Using PBEsol in GPAW, I calculated the minimum direct gap for one candidate at a time, to find which of 12 crystals of three elements reaches 1.265 eV within 0.100 eV. For the structures themselves, I relied on an earlier relaxation with PBE.

Below is the mean atomic mass of every candidate, which did not need to be calculated:

```
candidate,mean atomic mass (u)
Na3HF2 (C2/m),18
GeSiC2 (P6_3mc),31
Li6Hf2O7 (C2/c),34
LuTlO2 (R-3m),103
LaLuO3 (P3m1),72
CoAsP (P2_1),55
Al2AsP (P3m1),40
KIO4 (I4_1/a),38
MgCd2S3 (P3m1),58
HfGe3O8 (Immm),44
TlAgI2 (P4/mmm),142
MgTiO3 (P4mm),24
```

For crystals of three elements, earlier results indicate that the minimum direct gap is mostly smaller where the mean atomic mass is higher. The choice of candidates followed this.

The search began with Na3HF2, which gave 4.105 eV. As the value was too high, I moved to LuTlO2, whose mean atomic mass of 103 u is higher. It gave 1.362 eV. This crystal is therefore the one sought, found after two runs.